**Shear strain between [110] and [001] required for a target mean nearest-neighbour distance in BaSrTi2O6 (Fm-3m)**

This search determines the shear strain between [110] and [001] that gives BaSrTi2O6 (Fm-3m) a mean nearest-neighbour distance of 2.1466 Å within 0.0004 Å. Each run is a rigid-ion Morse calculation in LAMMPS. The available settings are limited to 0, +1.5, +3 and +4.5 %.

The search begins at +3 %, which gives 2.1406 Å. The value is too low. A single run gives no direction, so a second run follows at +4.5 %, giving 2.1378 Å.

From a straight line through the two latest points, the target lies at about -0.2 %. At 0 %, the nearest setting, the result is 2.1465 Å. The value falls inside the tolerance, which ends the search.